# Finding the biaxial strain in the (001) plane that gives Al3Sb2As (Imm2) a target band gap

For Al3Sb2As (Imm2) we ask which biaxial strain in the (001) plane gives a band gap of 0.932 eV within 0.006 eV. The answer comes from a series of LDA calculations carried out in CP2K. We can only run the calculation at the following settings: 0, +0.8, +1.6 and +2.4 %.

The first run, at 0 %, gives 1.052 eV. With the first run at one end of the range giving too high a value, the search can only continue toward the other end. The next step is +1.6 %, which yields 1.023 eV. Right direction, not yet far enough. Going on to +2.4 % gives 0.928 eV. That is within the tolerance, and the search ends here.